### Finding a target mean nearest-neighbour distance among crystals that contain cadmium

Among 14 crystals that contain cadmium, we look for one that reaches a mean nearest-neighbour distance of 2.919 Å, within 0.030 Å, calculating each candidate with PBE+D3 in SIESTA 5.4.2.

For every candidate, we already know the mean atomic mass, listed here:

| candidate | mean atomic mass (u) |
|---|---|
| CdPO3 (R3) | 38.3 |
| Zn3CdSe4 (P3m1) | 78.1 |
| Mg3CdI2N2 (Cmm2) | 58.4 |
| CdF2 (fluorite) | 50.1 |
| Cd2HgTe3 (P3m1) | 134.7 |
| ZnCdTe2 (Pmn2_1) | 108.2 |
| ZnCd3S4 (P-43m) | 66.4 |
| Sr3CdF8 (Pm-3m) | 43.9 |
| CdI2 (R3m) | 122.1 |
| MgZn2CdO4 (P4/mmm) | 41.4 |
| CdIBr (P3m1) | 106.4 |
| HgCdTe2 (P-4m2) | 142.1 |
| Cd3HgTeS3 (Cm) | 95.2 |
| Cd2HgS3 (P6_3mc) | 86.9 |

Earlier results for crystals that contain cadmium show that those with a higher mean atomic mass mostly have a larger mean nearest-neighbour distance, and this guides the choice of the next candidate.

Starting with CdF2, we find a mean nearest-neighbour distance of 2.365 Å. This is too low, so the next candidate has a higher mean atomic mass: CdIBr, with 106.4 u. It gives 2.903 Å. So the search ends here, with the crystal it looks for.